## Which of the crystals that contain scandium meets the electronic permittivity target

Target: an electronic permittivity of 3.8, within 0.2, among 13 crystals that contain scandium. Calculations run one candidate at a time, with PBE in VASP. Band gap of each candidate, from earlier calculations:

```
candidate,structure,band gap (eV)
Sc3Al2GaN6,C2/m,1.04
ScPO4,I-4,5.14
ScAl2N3,Cmc2_1,2.94
ScPO4,I4_1/amd,4.53
KScPBr,R3m,2.12
Sc2AlGaN4,R3m,0.74
NaScPBr,R3m,2.10
ScAs,zinc blende,1.57
ScNbO4,P-4m2,1.89
ScAl2InN4,P3m1,1.60
ScGa2BiO6,R3,2.70
Sc2AlGaN4,Cm,1.02
SrLi3ScTe4,P-43m,1.99
```

Earlier results for crystals that contain scandium show that those with a larger band gap mostly have a lower electronic permittivity. This guides the choice. A first calculation for ScAl2N3 gives 5.4. That is too high, so the next candidate should have a larger band gap: ScPO4 (I4_1/amd), with 4.53 eV, which gives 3.8. Found after two runs: this crystal is within the tolerance of the target value.